Target: a minimum optical phonon frequency of 218 cm⁻¹ for TaAl (P4/mmm), to within 1 cm⁻¹, by varying the strain along [001] under uniaxial stress. Calculations were done with PBEsol in VASP. Calculations can only be run at the following settings: -1, 0, +1 and +2 %.

We started at +2 %, which gives 207 cm⁻¹. The opening run used the end setting and fell short. Only one side of the range is left to try, so the next run uses +1 %, giving 213 cm⁻¹. Drawing a straight line through the last two results suggests about +0.2 %. The nearest setting we can use is 0 %, giving 218 cm⁻¹. That meets the tolerance, and the search finishes after three runs.